### Biaxial strain in the (100) plane and the refractive index at 193 nm of Cu2SiSe3 (Cc)

Target: a refractive index at 193 nm of 2.32 ± 0.01 for Cu2SiSe3 (Cc), by adjusting the biaxial strain in the (100) plane. Calculations: r2SCAN, VASP. Settings available for runs: 0, +1.5, +3 and +4.5 %. Intermediate values are not covered.

At 0 %, the calculation gives 2.46. +1.5 % is tried next and gives 2.44. It was the only direction left, because the first run used an extreme setting and its value was too high. The last step went the right way but not far enough, so the next run is at +3 %. It gives 2.32. This is within the tolerance, so the search ends.